Effective electron mass of LaYAl2O6 (R32) as a function of biaxial strain in the (0001) plane

We determine, with PBE calculations in VASP, the biaxial strain in the (0001) plane that brings the effective electron mass of LaYAl2O6 (R32) to 1.524 mₑ within 0.020 mₑ. The available settings are limited to -2, -1, 0, +1 and +2 %.

A first calculation at 0 % gives 1.308 mₑ. This lies below the target, and the direction is not yet known. The second run, at -1 %, gives 1.237 mₑ.

A straight line through the two latest runs meets the target at roughly +3.0 %. The next run is therefore at +2 %, the nearest available setting, giving 1.528 mₑ. This run is within the tolerance, and the search concludes after three runs.